This search covers 10 crystals of space group I-42m that contain germanium. The aim is a lattice parameter a of 5.5782 Å, with a tolerance of 0.0500 Å, and the lattice parameter a is computed with PET-OMat-S in UPET for one candidate at a time.

Below is the mean atomic mass of each candidate, which is available before any of the new calculations.

| candidate | mean atomic mass (u) |
|---|---|
| CaCu2GeSe4 | 69.46 |
| CoCu2GeS4 | 48.36 |
| CdCu2GeTe4 | 102.82 |
| Zr3GeO8 | 39.52 |
| Si2GeSn5 | 90.29 |
| ZnCu2GeS4 | 49.17 |
| CaLi2GeO4 | 23.82 |
| SiGe2C5 | 29.17 |
| AlCo4Si3Ge4 | 53.12 |
| Li2GePbS4 | 52.74 |

Within crystals of space group I-42m that contain germanium, earlier results link a higher mean atomic mass to a larger lattice parameter a in most cases. This relation shapes the choice of candidates.

Our first calculation was for CaCu2GeSe4. Its lattice parameter a is 6.1851 Å.

The target lies lower, so we went to a crystal with a lower mean atomic mass: ZnCu2GeS4, at 49.17 u, which gives 5.3296 Å.

Drawing a straight line through the last two results, we expect the target at a mean atomic mass of roughly 55.07 u. AlCo4Si3Ge4, with 53.12 u, is the nearest remaining candidate and gives 5.5469 Å.

With this value inside the tolerance, the search is complete and this crystal is the answer.